The task is to find the pressure at which SiGePbC (P3m1) has a lattice parameter a of 3.5401 Å, within 0.0050 Å. I use rev-vdW-DF2 in Quantum ESPRESSO for the calculations. For this exercise, runs are possible at 0, 1.5, 3 and 6 GPa only.

My first run, at 0 GPa, gives 3.5987 Å. The value so far is too high. Since pressure usually shortens the lattice parameters, I know which side to search on, and I try 1.5 GPa next. It gives 3.5698 Å. According to a linear estimate from the last two runs, about 3.0 GPa should hit the target. The nearest available choice is 3 GPa. It yields 3.5432 Å. This meets the target of 3.5401 Å within the tolerance, and the search stops.